## A target electronic permittivity among crystals of three elements

The question is which of 15 crystals of three elements has an electronic permittivity of 4.0, to within 0.3. Candidates are calculated one after the other with r2SCAN in the unnamed code.

Previous calculations have determined the minimum direct gap of all candidates. The table gives these results.

<table>
<tr><th>candidate</th><th>structure</th><th>minimum direct gap (eV)</th></tr>
<tr><td>Al5InAs6</td><td>P31m</td><td>2.011</td></tr>
<tr><td>RbCdF3</td><td>cubic perovskite</td><td>5.618</td></tr>
<tr><td>SrTiO3</td><td>I4/mcm</td><td>2.311</td></tr>
<tr><td>Ga2SiS</td><td>I-42d</td><td>1.866</td></tr>
<tr><td>MgBeC4</td><td>Cmmm</td><td>2.937</td></tr>
<tr><td>ZrPtSn</td><td>half-Heusler</td><td>1.887</td></tr>
<tr><td>HfSi3O8</td><td>C222</td><td>5.660</td></tr>
<tr><td>ZrSi5N8</td><td>R-3m</td><td>2.162</td></tr>
<tr><td>K2HF</td><td>P4/mmm</td><td>4.531</td></tr>
<tr><td>ScGaO3</td><td>Cm</td><td>3.545</td></tr>
<tr><td>ZnSiO3</td><td>R-3</td><td>4.939</td></tr>
<tr><td>LaAlO3</td><td>R-3c</td><td>4.440</td></tr>
<tr><td>LiHS</td><td>Ama2</td><td>3.944</td></tr>
<tr><td>CaMgC4</td><td>Cmmm</td><td>2.979</td></tr>
<tr><td>YNbO4</td><td>C2/m</td><td>4.363</td></tr>
</table>

Earlier results for crystals of three elements show that the minimum direct gap and the electronic permittivity mostly move in opposite directions. This trend guides the choice of candidates.

1. For the first candidate, LiHS, the electronic permittivity is 3.0.
2. The value falls short of the target, so the search moves to a smaller minimum direct gap. The next candidate, ScGaO3, has 3.545 eV. It yields 4.1.

This crystal meets the target of 4.0 within the tolerance. Two runs were needed in total.